To find the strain along [0001] under uniaxial stress that brings the minimum direct gap of ZnCO3 (R-3c) to 7.224 eV within 0.005 eV, a series of GLLB-SC calculations was run in GPAW. The calculations start from structures that had been relaxed with PBEsol. Calculations are, however, available only at -3.6, -2.4, -1.2 and 0 %, so the answer must be drawn from these settings alone.

Starting at 0 %, one obtains 7.157 eV. At the extreme setting tried first, the value came out too low. This leaves only the settings on one side of it, and of these -2.4 % is the next to be tried, yielding 7.227 eV. This agrees with the target of 7.224 eV to within the tolerance, and the search ends after two runs.